**Search among crystals that contain zinc for a prescribed band gap**

Among 10 crystals that contain zinc, one with a band gap of 0.80 eV, within 0.10 eV, is sought. The band gap is calculated for one candidate at a time at the HSE03 level with VASP. Structural relaxation was performed separately, using PBEsol, before the properties were computed.

The mean atomic mass of each candidate, known beforehand, is listed below.

```
candidate      structure  mean atomic mass (u)
Zn2HgSeS2           P3m1                  79.1
Zn3BeSeS3           P3m1                  47.5
ZnCu2SiSe4         I-42m                  67.1
ZnGeAs2              R3m                  72.0
ZnCd3P8             C222                  54.2
ZnCdSe2              R3m                  83.9
HfZn2SnO6             R3                  52.4
ZnBe3O4             Amm2                  19.6
ZnCd7Te4Se2S2         Pm                  99.0
Zn8Se3S5            P3m1                  57.5
```

Among crystals that contain zinc, a smaller band gap has mostly been found together with a higher mean atomic mass in earlier work. The selection is guided accordingly.

The search begins with ZnBe3O4, for which a band gap of 5.25 eV is calculated. As the result is too high, Zn2HgSeS2 is calculated next, its mean atomic mass of 79.1 u being higher. It yields 0.86 eV. This result is within the tolerance, so this crystal was identified as the one sought.